The question addressed here is what biaxial strain in the (001) plane gives AlP (zinc blende) an isotopically pure lattice thermal conductivity at 300 K of 86.55 W/(m K), allowing a deviation of 0.04 W/(m K). It is answered by calculations with PBEsol in GPAW. Calculations are available only at -1, -0.5, 0, +0.5 and +1 %.

A first calculation at +0.5 % gives a value of 85.50 W/(m K). A second run at 0 % is needed to find the direction, since the value so far is too low. It returns 85.60 W/(m K). Since the last change was in the correct direction but insufficient, -1 % is tried next and yields 86.64 W/(m K). The target lies between the results at -1 % and 0 %, so the next run is at -0.5 %, which gives 86.54 W/(m K). With 86.54 W/(m K) at -0.5 %, the target of 86.55 W/(m K) is met after four runs. Between the runs, interpolation gives about -0.550 % as the setting for precisely 86.55 W/(m K).